This memo covers a search through 11 crystals of space group I-4m2 for a Debye temperature of 242.2 K, with a tolerance of 6.0 K. I run PET-MAD-S 1.6 calculations in UPET 0.3.1 on one candidate at a time.

I start from the mean atomic mass, which is available for all candidates:

```
candidate    mean atomic mass (u)
Mg5TeS4                      37.7
ScBSe3                       58.5
Mg2Zn2HgSe5                  77.5
Ga2InN3                      49.4
Hg3SeS2                     124.1
V3W2C5                       58.1
Ga2CuSbS2                    64.8
Ga2InAsP2                    65.2
Ga2InP3                      57.9
Ga2InAs3                     79.8
GaIn2SbAs2                   95.2
```

Earlier results for crystals of space group I-4m2 show that those with a higher mean atomic mass mostly have a lower Debye temperature. This relation guides the choice among the candidates.

I began with Ga2InP3. Its Debye temperature comes out as 369.5 K. That is too high, so the next candidate should have a higher mean atomic mass. I chose GaIn2SbAs2, whose mean atomic mass is 95.2 u. It gives 240.0 K. That matches the target of 242.2 K, and the search ends after two runs.